The aim is to determine the share of Cd replaced by Mg for which CdS (zinc blende) attains a volume per atom of 23.338 Å³, within a tolerance of 0.100 Å³. The calculations are carried out in the unnamed code with r2SCAN. Calculations are available only at the following settings: 0, 25, 50, 75 and 100 %.

The search begins at 100 %, where the result is 22.689 Å³. At the extreme setting used first, the value was too low. This leaves only the settings on one side to be tried. The run at 75 % gives 23.319 Å³. This lies within the tolerance around the target of 23.338 Å³, and the search ends after two runs.